### Screening crystals that contain phosphorus by band gap

We look for a crystal among 13 crystals that contain phosphorus with a band gap of 3.22 eV. A result within 0.10 eV counts. Each candidate is calculated on its own with PBE in CP2K. For each candidate, the mean nearest-neighbour distance is already known from earlier calculations. The table shows these values.

```json
[
  {"candidate": "Al3In3SbAs2P3 (Cm)", "mean nearest-neighbour distance (Å)": 2.4791},
  {"candidate": "Ga5InAs5P (P3m1)", "mean nearest-neighbour distance (Å)": 2.4974},
  {"candidate": "Ba3GaPO7 (P6_3mc)", "mean nearest-neighbour distance (Å)": 1.9064},
  {"candidate": "Al4Tl4Sb3AsP4 (P3m1)", "mean nearest-neighbour distance (Å)": 2.5881},
  {"candidate": "LaNi2P2 (I4/mmm)", "mean nearest-neighbour distance (Å)": 2.4713},
  {"candidate": "Ga2AsP (Cm)", "mean nearest-neighbour distance (Å)": 2.4251},
  {"candidate": "LiCo6P4 (P-6m2)", "mean nearest-neighbour distance (Å)": 2.2628},
  {"candidate": "PtPb3P2 (P1)", "mean nearest-neighbour distance (Å)": 2.5537},
  {"candidate": "AlP (NiAs type)", "mean nearest-neighbour distance (Å)": 2.5325},
  {"candidate": "SnPO3 (P2_1/c)", "mean nearest-neighbour distance (Å)": 1.6794},
  {"candidate": "Al2SbP (R3m)", "mean nearest-neighbour distance (Å)": 2.4718},
  {"candidate": "Li5PS4Cl2 (Amm2)", "mean nearest-neighbour distance (Å)": 2.2458},
  {"candidate": "GaInP2 (Cm)", "mean nearest-neighbour distance (Å)": 2.4412}
]
```

Earlier results for crystals that contain phosphorus show a trend. Those with a larger mean nearest-neighbour distance mostly have a smaller band gap. I used this to choose the next candidate.

We start with LaNi2P2. The result is 0.00 eV. The value is too low, so the next crystal needs a smaller mean nearest-neighbour distance. We try Ba3GaPO7 (1.9064 Å) and get 3.16 eV. This result is within the tolerance, so the search is over. This is the crystal we wanted.